Which biaxial strain in the (001) plane gives the target Fermi velocity in Al2WMo (C2/m)

The question is what biaxial strain in the (001) plane brings the Fermi velocity of Al2WMo (C2/m) to 6.68 ×10⁵ m/s, give or take 0.02 ×10⁵ m/s. It is settled by rev-vdW-DF2 calculations in CP2K. The structures used here were relaxed in advance at the r2SCAN level. Calculations are limited to -2, -1, 0, +1 and +2 %.

The first run, at +2 %, gives 6.18 ×10⁵ m/s.
+1 % comes next and gives 6.34 ×10⁵ m/s. The opening run, made at the end of the range, came out too low, which left only one direction to search.
Drawing a straight line through the last two results puts the target near -1.1 %. At -1 %, the nearest available, the value is 6.58 ×10⁵ m/s.
On a linear estimate the target lies at about -1.8 %. The nearest setting that can be used is -2 %. It gives 6.67 ×10⁵ m/s.
That meets the target of 6.68 ×10⁵ m/s within the tolerance, so no further runs are needed.